Suppose a longitudinal speed of sound of 6.7 km/s is required, within 0.1 km/s. Which of 12 crystals of space group Cmmm provides it? We calculate candidates one at a time, using GPAW 26.7.0 with PBEsol. For every candidate, the mean atomic mass is known in advance:

| candidate | mean atomic mass (u) |
|---|---|
| LiAg2Br3 | 77 |
| HfSnO4 | 60 |
| AgPd3 | 107 |
| HfGeO4 | 53 |
| Mg3ZnS2O2 | 29 |
| Hf2GeSnO8 | 56 |
| SnPb3Se4 | 132 |
| SiGeSn2O8 | 39 |
| W4C3 | 110 |
| MgCoF4 | 27 |
| NbWSi2Ge2 | 80 |
| Rb2Ca2BrCl5 | 51 |

To guide the choice, we use a trend from earlier results for crystals of space group Cmmm: those with a higher mean atomic mass mostly have a lower longitudinal speed of sound.

To start, we take HfSnO4, which gives 6.5 km/s.

Too low, then. Next is Hf2GeSnO8, whose mean atomic mass of 56 u is lower, and it yields 6.7 km/s.

This is the crystal we were looking for, so the search ends.